**Searching among crystals of space group P-3m1 for a crystal with a chosen volume per atom**

Among 12 crystals of space group P-3m1, one with a volume per atom of 26.68 Å³ within 0.70 Å³ is sought. The calculations use PBE in VASP 6.6.1, one candidate at a time.

For all candidates the mean atomic mass is known in advance, as the table shows.

```
candidate,mean atomic mass (u)
ZrNb2C3,52.18
ZrTi2N3,38.16
VBe2P3,26.98
Ge3P2,55.97
Hf3SnTe8,139.58
Hf3H2,107.50
Zr2BN3,39.21
Ge3Sn2,91.06
NdBi2S3,109.73
LiAl2O3,18.15
MgTl2O2,93.01
AlAs4,65.33
```

The choice of candidates draws on earlier results for crystals of space group P-3m1, in which those with a higher mean atomic mass mostly show a larger volume per atom. The first candidate is Zr2BN3, with a volume per atom of 10.14 Å³. Since the result is too low, NdBi2S3 is chosen next for its higher mean atomic mass of 109.73 u, and it gives 26.92 Å³. This crystal is the one that was looked for, and the search ends here.